Calculations with r2SCAN in VASP were used to determine at which pressure the lattice parameter a of AlCuF4 (P-43m) comes to 4.221 Å, within 0.005 Å. Runs are available at 0, 2, 4 and 6 GPa and at no other settings, which means the setting in question can only be one of these.

The first run, at 4 GPa, gives 4.254 Å.

It is known that pressure usually shortens the lattice parameters. With the current value too high, this pointed the search toward 6 GPa, and the run there gave 4.223 Å.

That is close enough to 4.221 Å to fall within the tolerance, and no further runs were needed.